# Search over pressure for a given mean nearest-neighbour distance of PbS (rock salt)

The question addressed here is at which pressure the mean nearest-neighbour distance of PbS (rock salt) comes to 2.876 Å, allowing a deviation of 0.002 Å. Calculations with LDA, run in Quantum ESPRESSO, are used to answer it. The settings available for runs are 0, 1, 2 and 3 GPa, and each run uses exactly one of them.

The first run, at 0 GPa, gives 2.920 Å. The value so far was too high, and since pressure usually brings the atoms closer together, the search moved to 2 GPa, which gave 2.890 Å. From a straight line through the previous two points, the target should lie at about 2.9 GPa. The run at 3 GPa, the closest setting available, returns 2.877 Å. With this the search was complete, since the result is within the tolerance.